Finding the biaxial strain in the (001) plane that gives H2O (I4_1/amd) the wanted maximum zone-centre phonon frequency without LO shift

Which biaxial strain in the (001) plane gives H2O (I4_1/amd) a maximum zone-centre phonon frequency without LO shift of 3526 cm⁻¹, within 1 cm⁻¹? Calculations with PBE+D3(BJ) in Quantum ESPRESSO settle this. Only -1, -0.5, 0, +0.5 and +1 % are available as settings for the runs.

Our first run uses 0 % and returns 3529 cm⁻¹. Since the value is too high and one point gives no direction, we add a run at -0.5 %, which yields 3526 cm⁻¹. This meets the target of 3526 cm⁻¹ within the tolerance, which ends the search after two runs.